In-plane stress of HfTiVN3 (P3m1) as a function of biaxial strain in the (10-10) plane

At which biaxial strain in the (10-10) plane does the in-plane stress of HfTiVN3 (P3m1) equal 7.1 GPa, within 0.8 GPa? PBEsol calculations in VASP are used to answer this. Runs are available at -1.6, -0.8, +0.8 and +1.6 % and at no intermediate or further settings.

The first run, at -1.6 %, gives -9.4 GPa. It is known that more stretching needs more tensile stress. With the current value too low, this points to +0.8 % as the next setting. The run gave 4.5 GPa. A straight line through the last two runs reaches the target at about +1.25 %. The nearest available setting is +1.6 %, which gives 8.7 GPa. The results for the neighbouring settings +0.8 % and +1.6 % enclose 7.1 GPa, but both miss it by more than the tolerance. The search therefore finds no suitable setting. The closest value is 8.7 GPa for +1.6 %, and a straight line between the two results gives about +1.30 %.